Using PBE in VASP 6.6.1, we search for the share of Ge replaced by C at which the density of SiGe2Sn (P-4m2) equals 4.73 g/cm³ within 0.03 g/cm³. In this exercise, calculations are limited to 0, 25, 50, 75 and 100 %.

At 50 %, the first calculation gives 5.19 g/cm³. The result is too high, but a single run cannot tell us which way to move. A second run at 75 % gives 5.33 g/cm³. Going this way made things worse. On the other side, at 25 %, the result is 4.99 g/cm³. The last step went the right way but not far enough, so we go on to 0 %. It gives 4.73 g/cm³. This lies within the tolerance of the target, so no further runs are needed.